Which of the crystals of space group P4/mmm that contain carbon has the wanted density

The task: among 14 crystals of space group P4/mmm that contain carbon, find one with a density of 5.198 g/cm³, within 0.300 g/cm³. Each candidate is calculated in turn with PET-MAD-S 1.6 in UPET.

For every candidate, the mean atomic mass is known in advance:

```
candidate  mean atomic mass (u)
NbWCN                     75.69
TiVCN                     31.21
ZrMoC2                    52.80
HfTi3C4                   46.27
TiTaCN                    63.71
TaRuCN                    77.01
ZrTiC2                    40.78
TaNbCN                    74.97
TiNbSiC                   45.22
Ti2Fe4SnC                 56.23
Hf2Fe4SnC                 88.89
TiNbCN                    41.70
HfWCN                     97.09
TiVC2                     30.71
```

A rule from earlier results applies to crystals of space group P4/mmm that contain carbon. Those with a higher mean atomic mass mostly have a higher density. So the mean atomic mass guides the choice.

The search begins with TiVCN. It gives 5.559 g/cm³. Above target, so the search turns to a lower mean atomic mass. TiVC2 has 30.71 u and gives 5.316 g/cm³. This is within the tolerance. It is the crystal we were looking for.